The question for Pt4Te4Se3S (P3m1) is which strain along [0001] under uniaxial stress gives a density of 10.027 g/cm³ within 0.010 g/cm³. Runs with PBE+D3(BJ) in VASP settle it. The available runs cover -1, 0, +1 and +2 % and no other settings.

At +1 %, the first result is 10.049 g/cm³. The value so far is too high. Since stretching a crystal usually lowers its density, the next run moves to +2 %. It gives 9.989 g/cm³. No setting meets the tolerance. The target of 10.027 g/cm³ lies between the results for +1 % and +2 %, which are neighbouring settings, but neither is close enough. The nearer one is +1 %, with 10.049 g/cm³. A straight line between the two results reaches the target at about +1.4 %.